Calculations with GFN1-xTB in tblite are used to find which of 11 crystals of space group R3m has a band gap of 2.27 eV, within 0.08 eV. They are made for one candidate at a time. The crystal structures had been relaxed beforehand with another method, r2SCAN.

For every candidate the mean atomic mass is already known, and the table below lists it.

```
candidate  mean atomic mass (u)
Si6SnC7                    26.5
Si5Ge4C                    44.3
Si7GeC8                    22.8
Si12Ge3Sn                  42.1
TaSi7C8                    29.6
MoSi7C8                    24.3
NbSi6C7                    24.7
Si7Ge                      33.7
Si7Sn                      39.4
HfSi7C8                    29.4
SiC                        20.0
```

For crystals of space group R3m, previous results indicate that the mean atomic mass and the band gap tend to move in opposite directions, those with a higher mean atomic mass mostly having a smaller band gap. We use this to pick candidates.

For Si5Ge4C, the first candidate, the calculation gives a band gap of 0.00 eV. The value falls short, so we pick NbSi6C7, whose mean atomic mass is lower at 24.7 u. It yields 0.00 eV. The result lies below the target. We therefore turn to a crystal with a lower mean atomic mass, namely SiC (20.0 u), and obtain 2.27 eV. Its result lies within the tolerance of the target, so this is the crystal sought, found after three runs.